**Finding the pressure that gives C (diamond) a chosen longitudinal speed of sound**

The longitudinal speed of sound of C (diamond) should come to 18.24 km/s, within 0.01 km/s. The question is which pressure achieves this. Runs with PBEsol in Quantum ESPRESSO 7.5 are used to find out. Settings are fixed in advance. They are 0, 2, 4, 6 and 8 GPa, and runs are possible at these only.

At 0 GPa, the first calculation gives 18.04 km/s. Run one sat at the edge of the available settings. It came out too low. The remaining candidates all lie on one side. Next is 2 GPa. Its value is 18.10 km/s.

A linear estimate from the last two runs points to about 6.7 GPa. The closest setting that can be used is 6 GPa. The result there is 18.22 km/s. The last step went the right way. It did not go far enough. The next run is at 8 GPa. It gives 18.27 km/s. The target, 18.24 km/s, sits between two neighbouring settings. These are 6 GPa and 8 GPa. Each result is outside the tolerance. 6 GPa gives the nearer value, 18.22 km/s. Interpolating between them gives roughly 6.8 GPa.